A lattice parameter a of 4.31 Å, within 0.06 Å, is the target for a search among 12 crystals with the wurtzite structure. The calculations use PET-OMAD-S in UPET 0.3.1, one candidate after another.

For each candidate, the mean atomic mass is already available:

```
candidate	mean atomic mass (u)
GePb	140
GaAs	72
ZnO	41
MgTe	76
SiPb	118
MoN	55
GaBi	139
BN	12
AlSb	74
BAs	43
IrSi	110
MgSe	52
```

For crystals with the wurtzite structure, earlier results link a higher mean atomic mass to a larger lattice parameter a in most cases. The choice of the next candidate follows this trend.

For the first candidate, BAs, the lattice parameter a comes out as 3.36 Å. This is too low, so the next candidate has a higher mean atomic mass: IrSi, at 110 u. It gives 3.78 Å. The value is too low. With a higher mean atomic mass of 140 u, GePb is next and gives 4.45 Å. A straight line through the last two results puts the target at a mean atomic mass of about 134 u. Of the crystals left, GaBi comes nearest (139 u) and gives 4.45 Å. Too high, so the search moves to a lower mean atomic mass. The choice is SiPb, with 118 u, which gives 4.35 Å. The result lies within the tolerance, so this crystal is the one sought. The search took five runs.